## Finding the pressure that gives CaSnCl4 (P4/nmm) a chosen effective electron mass

We want to know the pressure at which CaSnCl4 (P4/nmm) has an effective electron mass of 0.532 mₑ, to within 0.005 mₑ. The runs below were done with LDA in PySCF. The atomic positions and cell shapes were taken from a prior relaxation with rev-vdW-DF2. Results can be looked up for the settings 0, 1, 2, 3 and 4 GPa, but not for any intermediate setting.

We start at 0 GPa, which gives 0.600 mₑ. With the first run at the edge of the range and its value too high, there is just one direction left. We continue with 1 GPa and obtain 0.558 mₑ. From a linear estimate based on the last two runs, the target should lie at about 1.6 GPa. Running at 2 GPa, the closest available setting, gives 0.530 mₑ. This meets the target within the tolerance. In total the search took three runs.